For AlInSbAs (P3m1), a mean nearest-neighbour distance of 2.549 Å is targeted, with a tolerance of 0.001 Å. The biaxial strain in the (10-10) plane is varied, and each setting is calculated with PBEsol in the unnamed plane-wave code. Each calculation must use one of the settings -0.75, 0, +0.75 and +1.5 %. Settings outside this list are not available.

Starting at 0 %, the calculation returns 2.558 Å. The value obtained so far was too high. It is known that stretching a crystal usually moves its atoms apart. The next run therefore used −0.75 %, on the side this points to. It gave 2.549 Å. The target was 2.549 Å, and this result lies within the tolerance. The search therefore ends.